# A screen of single layers that contain sulfur by minimum direct gap

We look for a crystal with a minimum direct gap of 2.7 eV, allowing 0.1 eV, among 9 single layers that contain sulfur. One candidate at a time is calculated with r2SCAN+D3(BJ) in the unnamed code. Previous calculations provide the mean nearest-neighbour distance of each candidate. They are listed in the table below.

```json
[
  {"candidate": "HfSn3S8", "mean nearest-neighbour distance (Å)": 2.565},
  {"candidate": "Ga4Se3S", "mean nearest-neighbour distance (Å)": 2.407},
  {"candidate": "Th2SeS5", "mean nearest-neighbour distance (Å)": 2.508},
  {"candidate": "ZrHfSn2S8", "mean nearest-neighbour distance (Å)": 2.539},
  {"candidate": "MoTeS", "mean nearest-neighbour distance (Å)": 2.520},
  {"candidate": "ZrHfS4", "mean nearest-neighbour distance (Å)": 2.547},
  {"candidate": "Hf2TiSe4S2", "mean nearest-neighbour distance (Å)": 2.556},
  {"candidate": "ZrHf2Te2S4", "mean nearest-neighbour distance (Å)": 2.617},
  {"candidate": "Hf3SnSe2S6", "mean nearest-neighbour distance (Å)": 2.568}
]
```

To choose among the candidates, we use what earlier results for single layers that contain sulfur show: a larger mean nearest-neighbour distance mostly comes with a smaller minimum direct gap.

First calculated is Th2SeS5, and the result is 2.5 eV. That is too low, so the next candidate has a smaller mean nearest-neighbour distance: Ga4Se3S, with 2.407 Å. It gives 2.6 eV. With this result the search is complete, and this is the crystal that was looked for.